This search looks for a mean nearest-neighbour distance of 2.6852 Å, within 0.0200 Å, among 12 crystals of space group P4/mmm that contain palladium. Each candidate is calculated in turn, using PBEsol in VASP.

Each candidate's mean atomic mass is already known. It is listed below.

| candidate | mean atomic mass (u) |
|---|---|
| Zr3Pd5 | 100.72 |
| Co2PdRuSi8 | 45.84 |
| CaPdO2 | 44.62 |
| ZnAlPd6 | 91.36 |
| BaPdO2 | 68.94 |
| SrPdO2 | 56.51 |
| ZrCu2Pd | 81.18 |
| HfAlPd2 | 104.58 |
| Pd2SiGe | 78.39 |
| Li2PdBr4 | 62.85 |
| Mn2PdRu | 79.34 |
| CaPd2As2 | 80.55 |

In earlier results for crystals of space group P4/mmm that contain palladium, the mean atomic mass and the mean nearest-neighbour distance mostly rise together. A higher mean atomic mass points to a larger mean nearest-neighbour distance. This guides the search.

The search begins with BaPdO2, which gives 2.2236 Å. The result is below the target. Next is HfAlPd2, whose mean atomic mass is higher, at 104.58 u. It gives 2.6771 Å. This is the crystal the search looked for.